Task: among 11 crystals that contain arsenic, find one with a Young's modulus of 36.1 GPa ± 2.0 GPa. Candidates are calculated one by one with CHGNet 0.3.0 in the chgnet package. The table below lists the mean nearest-neighbour distance for each candidate, as obtained in earlier calculations.

```
candidate         mean nearest-neighbour distance (Å)
GaInAs2 (P3m1)                                   2.54
BiAsO4 (Cmcm)                                    1.82
Ga3InAs4 (P-43m)                                 2.53
GaAs (wurtzite)                                  2.47
Ga2SbAs (P-4m2)                                  2.56
GaAlAs2 (P-4m2)                                  2.48
Ga4As3N (P-43m)                                  2.21
Al2BAs3 (P3m1)                                   2.29
InNi2AsO6 (R3)                                   1.94
MgBe2As2 (P-3m1)                                 2.36
YAs (rock salt)                                  2.91
```

For crystals that contain arsenic, a larger mean nearest-neighbour distance has mostly been found together with a lower Young's modulus in earlier results. The next candidate was selected on this basis.

The first candidate is Ga3InAs4. Its Young's modulus comes out as 8.6 GPa.

Too low. Next is Al2BAs3, whose mean nearest-neighbour distance is smaller (2.29 Å). Result: 34.3 GPa.

With this result the search ends, since this crystal is the one being looked for.